Which thickness of a film with (11-20) faces gives ZrSiC2 (R3m) a band gap of 0.722 eV, to within 0.010 eV? Runs with PBE in Quantum ESPRESSO settle the question. For this task, you pick your runs from 5, 6.6, 8.3 and 9.9 Å and from nothing else.

The first run, at 9.9 Å, gives 0.753 eV.

The first value is too high, and the setting behind it already lies at the edge of the range. The remaining candidates all lie on one side, and 6.6 Å comes next. It yields 0.720 eV.

The value is within the tolerance, and the search ends after two runs.